We determine the pressure for which the band gap of GaTe (P6_3/mmc) comes to 0.44 eV, within 0.04 eV, by a sequence of calculations with TASK in VASP. The geometries on which these values rest were obtained by relaxation with r2SCAN+D3(BJ). At settings other than 0, 2, 4, 6 and 8 GPa, no runs could be done.

A first run is made at 0 GPa. It gives 1.06 eV.

The first run was made at one end of the available range of settings, and its value was too high. Only settings on one side therefore remain, and the next run, at 2 GPa, gives 0.72 eV.

A straight line through the last two runs reaches the target at about 3.6 GPa. The nearest available setting is 4 GPa, which gives 0.54 eV.

A linear estimate from the last two results places the target near 5.1 GPa. The run is made at 6 GPa, the closest available setting, and yields 0.42 eV.

This result is close enough to the target of 0.44 eV, so the search stops here, after four runs in total.

For reference, the complete sequence of runs is given below.

```
pressure (GPa),band gap (eV)
0,1.06
2,0.72
4,0.54
6,0.42
```